A target band gap among crystals that contain tin

Which of 10 crystals that contain tin has a band gap of 0.34 eV, within 0.08 eV? To answer this, candidates are calculated one after another with r2SCAN in the unnamed code. The table below lists the mean nearest-neighbour distance of every candidate, taken from earlier calculations.

```
candidate  structure  mean nearest-neighbour distance (Å)
SnC              R3m                                2.184
Si3Sn           C2/m                                2.411
SnPb7           P3m1                                2.968
MoSn2         P6_222                                2.897
Hf2TiSnO8         P2                                2.000
In5Sn            R32                                3.279
In3Au2Sn        R-3m                                2.846
ZrHfSn2O6     P4/mmm                                2.234
AuSn       CsCl type                                3.047
Si3SnC4        P-43m                                1.940
```

For crystals that contain tin, earlier results show that a larger mean nearest-neighbour distance mostly goes with a smaller band gap, and the choice of candidates followed this trend. SnC is calculated first, with a result of 1.04 eV. The value lies above the target. The next candidate, Si3Sn, has a larger mean nearest-neighbour distance of 2.411 Å and gives 0.37 eV. This crystal is therefore the one the search was looking for.